**The share of Cu replaced by Ag at which CuPSe (Pnma) reaches a given lattice parameter a**

To find the share of Cu replaced by Ag at which CuPSe (Pnma) has a lattice parameter a of 11.503 Å (within 0.050 Å), calculations were run with r2SCAN using VASP. Calculations exist at 0, 25, 50, 75 and 100 %. Settings in between were not run.

A first run is made at 50 %. It gives 11.908 Å. Too high so far. A second point is needed to find the direction, and the run at 25 % gives 11.743 Å. Since the last step did not go far enough, 0 % is tried next, and it gives 11.514 Å. The result is within the tolerance, so the search stops here.